Finding the biaxial strain in the (001) plane that gives Ni2TeCS2 (P2_1) a target mean nearest-neighbour distance

This workflow searches for the biaxial strain in the (001) plane that brings the mean nearest-neighbour distance of Ni2TeCS2 (P2_1) to 2.025 Å (tolerance 0.001 Å). Each run is a PBE calculation in VASP. Runs are possible at -1, -0.5, 0, +0.5 and +1 % and at no other setting.

The search begins with a run at -1 %. The result is 2.019 Å.

At this point the result is too low. It is known that stretching a crystal usually moves its atoms apart, so the search moves to 0 %, obtaining 2.025 Å.

As this falls within the tolerance, the search is complete after two runs.